**A search over biaxial strain in the (001) plane for a chosen volume per atom of ScAl (CsCl type)**

To find the biaxial strain in the (001) plane at which ScAl (CsCl type) had a volume per atom of 18.55 Å³, within 0.02 Å³, a series of PET-OMAD-S calculations was run in UPET 0.3.1. Runs were possible at -2.4, -1.2, 0, +1.2 and +2.4 % and at no intermediate or further settings.

Starting at -1.2 %, the first result was 18.59 Å³.

Because stretching a crystal usually gives it more volume, and the value obtained so far was too high, the appropriate next setting was -2.4 %. It gave 18.54 Å³. This was within the tolerance, and the search ended there.